To find which of 14 crystals that contain titanium reaches a maximum zone-centre phonon frequency without LO shift of 246.9 cm⁻¹ within 20.0 cm⁻¹, the candidates are calculated one by one with PET-OMat-S in UPET.

From earlier calculations, the volume per atom is available for every candidate. These values appear in the table that follows.

```
candidate    structure  volume per atom (Å³)
TiWCN              R3m                10.200
TiVC2           P4/mmm                 9.551
HfTiVN3           Imm2                10.206
ZrTi3Si2Ge2         Pm                16.332
TiTa2NbO8         Cmm2                11.809
HfTiW2N4O4          Cm                13.566
Ti2TaWSi4         Pmm2                15.263
La2TiGaO6       P4/mmm                12.232
HfTiAg            I4mm                19.082
TiFe2PbO6           R3                11.944
Ti3Al2Mo3          R32                15.830
TiInFeCo         F-43m                13.933
Ti5MoN6           C2/m                 9.694
Ti5C2N3         I4/mmm                 9.832
```

Among crystals that contain titanium, a larger volume per atom has mostly gone with a lower maximum zone-centre phonon frequency without LO shift in earlier results, and the choice of candidates follows this.

A first calculation for TiVC2 yields 672.3 cm⁻¹.

With the value too high, Ti3Al2Mo3 follows, having a larger volume per atom of 15.830 Å³. It gives 311.4 cm⁻¹.

The last two results, joined by a straight line, point to a volume per atom of about 16.952 Å³. With 16.332 Å³, ZrTi3Si2Ge2 comes closest of the remaining candidates. Its result is 379.9 cm⁻¹.

Against the rule of thumb, ZrTi3Si2Ge2 lands further from the target, which shows that volume per atom alone does not decide the outcome. The search goes on. Next comes HfTiAg, chosen for its larger volume per atom of 19.082 Å³ because the last result was too high, and it yields 235.0 cm⁻¹.

The tolerance is satisfied, which identifies this crystal as the one the search was looking for.